One at a time, candidates from 15 crystals that contain nitrogen are calculated with PBE in VASP 6.6.1, until one shows a density of 10.62 g/cm³ within 0.20 g/cm³.

The mean atomic mass of each candidate is already known and is listed below:

```
candidate  structure  mean atomic mass (u)
TiMoN          I-4m2                    53
Ru2N            R-3m                    72
TiNb2N3        P-3m1                    46
Nb7MoN8         Pmm2                    54
HfMo2N3         C2/m                    69
Ga5InN6           R3                    46
AlIn4AsN4       Imm2                    62
LuSc2AlN4      I-4m2                    43
Fe2CoRhN      P4/mmm                    58
GaInN2         I-42d                    53
Nb3W3C2N4         Cm                    76
NbAlN2          P3m1                    37
Co4N           Pm-3m                    50
GeSnN2        P2_1/c                    55
ZrNbN2      I4_1/amd                    53
```

For crystals that contain nitrogen, earlier results suggest that the density is mostly higher where the mean atomic mass is higher. The choice of candidates follows this trend.

The search starts with Ga5InN6, whose density comes out as 6.10 g/cm³.

The result is below the target. The next candidate, HfMo2N3, has a higher mean atomic mass of 69 u and gives 10.67 g/cm³.

Since the value is within the tolerance, this crystal is the answer, and no further crystals need to be checked.